# Finding the strain along [0001] under uniaxial stress that gives Si5Ge (P-3m1) the right volume per atom

The question is which strain along [0001] under uniaxial stress gives Si5Ge (P-3m1) a volume per atom of 20.669 Å³, within a tolerance of 0.030 Å³. Each step is a calculation with r2SCAN, carried out in VASP 6.6.1. Runs are available at -2, -1, 0, +1 and +2 % and at no other settings.

To begin with, a run at 0 % gives 20.520 Å³. It is known that stretching a crystal usually gives it more volume. Since the value found so far is too low, the search shifts accordingly to +1 %, where the result is 20.662 Å³. This is within the tolerance of the target value, so no further runs are needed.